### Density of W2MoN3 (P3m1) as a function of biaxial strain in the (0001) plane

This section describes a search for the biaxial strain in the (0001) plane that brings the density of W2MoN3 (P3m1) to 11.51 g/cm³, within a tolerance of 0.03 g/cm³. All runs used PET-MAD-S 1.6 in UPET 0.3.1. Only the settings -2, -1, 0, +1 and +2 % are accessible in these calculations.

A first run at -2 % gives 12.07 g/cm³. At this point the value is too high. It is known that stretching a crystal usually lowers its density. Following this, we chose -1 %, which gives 11.94 g/cm³. Fitting a straight line to the last two points gives an estimate of about +2.3 %. The next run is at the nearest available setting, +2 %, and gives 11.53 g/cm³. With this, the target of 11.51 g/cm³ is met within the tolerance, and the search is finished after three runs.

The following table gives the complete list of runs, kept in the order in which they were done.

<table>
<tr><th>strain (%)</th><th>density (g/cm³)</th></tr>
<tr><td>-2</td><td>12.07</td></tr>
<tr><td>-1</td><td>11.94</td></tr>
<tr><td>2</td><td>11.53</td></tr>
</table>